Screening crystals that contain nickel by mean nearest-neighbour distance

The question is which of the 14 crystals that contain nickel reaches a mean nearest-neighbour distance of 1.962 Å within 0.020 Å. Each candidate gets its own calculation with SevenNet-0 in SevenNet.

The mean atomic mass of each candidate is listed below. These values are already known.

```
candidate     structure  mean atomic mass (u)
Fe2Ni2PdPt3        Cmmm                 115.1
Ni2O3              R-3c                  33.1
TiNiSi             Pnma                  44.9
MnNiPtRu           Pmmm                 102.4
MnFe3Ni4         I4/mmm                  57.2
NiSb          NiAs type                  90.2
NiAg3        Cu3Au type                  95.6
Co2Ni2SiGe         P3m1                  56.0
InCo2Ni          I4/mmm                  72.8
Ni4N               R-3m                  49.8
Ga2NiSe4          I-42m                  73.4
InNiCuSb             Pm                  89.7
CoNiPtRu           Pmmm                 103.4
Ni2AuSn         Heusler                 108.3
```

The candidates are crystals that contain nickel. In earlier results for such crystals, a higher mean atomic mass mostly went with a larger mean nearest-neighbour distance. This rule guides the search.

1. The search starts with InCo2Ni. The result is 2.619 Å.
2. The value is too high. So the next pick is Ni2O3, whose mean atomic mass is lower, at 33.1 u. It gives 1.970 Å.

This crystal meets the target of 1.962 Å. The search stops here.